**Finding the biaxial strain in its plane that sets the electron affinity of BiSbSe3 (single layer)**

At which biaxial strain in its plane does the electron affinity of BiSbSe3 (single layer) reach 5.15 eV, within 0.03 eV? Calculations with PBEsol in GPAW 26.7.0 answer this. Only the values -2, -1, 0, +1 and +2 % can be sampled in the calculations.

A first run at -1 % yields 4.85 eV.

The result is below the target. A single run cannot show the direction, so the next run is at 0 %. It gives 5.00 eV.

A linear estimate from the last two runs puts the target near +1.0 %. The closest setting is +1 %. It gives 5.16 eV.

This value is close enough to the target. The search is complete after three runs.